This search looks for the pressure at which the mean nearest-neighbour distance of TiAl2Ag (P4/mmm) equals 2.819 Å, with a tolerance of 0.002 Å. The calculations are done with PBE in SIESTA. Results can be obtained at 0, 1.5, 3, 4.5 and 6 GPa, but not at intermediate settings.

The search begins at 1.5 GPa, which gives 2.806 Å. The value so far is too low. Since pressure usually brings the atoms closer together, the next setting is 0 GPa. It gives 2.819 Å. The target was 2.819 Å. This result is within the tolerance, so no further run is needed.